The task is to find the pressure at which AlInAsP (Pmm2) has a lattice parameter c of 5.73 Å, to within 0.01 Å, using calculations with PBEsol in VASP. The set of possible settings is fixed: runs can be made at 0, 1.5, 3 and 6 GPa, but not at any other value.

The first calculation, at 0 GPa, yields 5.77 Å. Our current result is too high, and we know that pressure usually shortens the lattice parameters. This tells us which side of the range to search, and the next run, with 3 GPa, gives 5.69 Å. A straight line through the last two runs reaches the target at about 1.5 GPa. The nearest available setting is 1.5 GPa, and it gives 5.73 Å. The result is within the accepted tolerance, so we can stop.